This section identifies which of 10 sheets that contain bromine has an effective hole mass of 0.90 mₑ, within 0.02 mₑ. We calculated candidates one by one with PBEsol in GPAW.

Earlier calculations provide the band gap for all candidates. The table lists them.

```
candidate	band gap (eV)
PbIBr	2.61
InBr3	3.04
Mg2Br3Cl	3.46
Mg2IBr3	3.42
CdBr2	3.32
SnIBr	2.11
CuSbBr4	0.55
SrIBr	4.43
PbBrF	2.91
Mg2Br3F	2.34
```

We guided the choice by a trend seen in earlier results for sheets that contain bromine. Those with a larger band gap mostly show a smaller effective hole mass.

The first candidate is CdBr2. Its effective hole mass is 0.81 mₑ. The result falls short of the target. PbBrF, with its smaller band gap of 2.91 eV, gives 0.90 mₑ. This crystal meets the target of 0.90 mₑ, and the search ends.